Calculations with PET-MAD-S 1.6 in UPET determine at which strain along [100] under uniaxial stress the density of Nb2AsP (Cm) reaches 7.390 g/cm³ within 0.008 g/cm³. Runs exist for -4.5, -3, -1.5 and 0 % and for no other setting.

The calculation at 0 % comes first and gives 7.227 g/cm³. The current value is too low, and stretching a crystal usually lowers its density. Accordingly, −3 % is tried next and yields 7.334 g/cm³. A linear estimate from the last two runs puts the target at about −4.6 %. The nearest setting available is −4.5 %, which gives 7.394 g/cm³. This lies within tolerance, so the search stops after three runs.